# Selecting crystals of space group P4/mmm by maximum atomic spin moment

For 8 crystals of space group P4/mmm, the question is which one has a maximum atomic spin moment of 0.47 μB within 0.10 μB. Runs use WC with GPAW, one crystal at a time. The geometries were relaxed with r2SCAN prior to these calculations.

Earlier calculations give the density of states near the Fermi level of each candidate, listed below.

```
candidate   DOS within 0.2 eV of the Fermi level (states/eV per atom)
Al4CoPtRh2                                                      0.466
NbFePb2O6                                                       0.303
SrLuFe2O5                                                       0.437
Sr2TaRuO6                                                       0.288
SrYFe2O5                                                        0.434
SrCaRu2O6                                                       0.503
Ba2NbFeO6                                                       0.260
La2AlFeO6                                                       0.334
```

Earlier results for crystals of space group P4/mmm show that those with a higher density of states near the Fermi level mostly have a smaller maximum atomic spin moment. This trend guides the choice of candidates, and it applies only to crystals of space group P4/mmm.

SrYFe2O5 comes first and gives 3.10 μB. Too high: the search moves to a higher density of states near the Fermi level, choosing Al4CoPtRh2 (0.466 states/eV per atom). The result is 0.53 μB. The value lies within the tolerance, so this crystal is the answer to the search.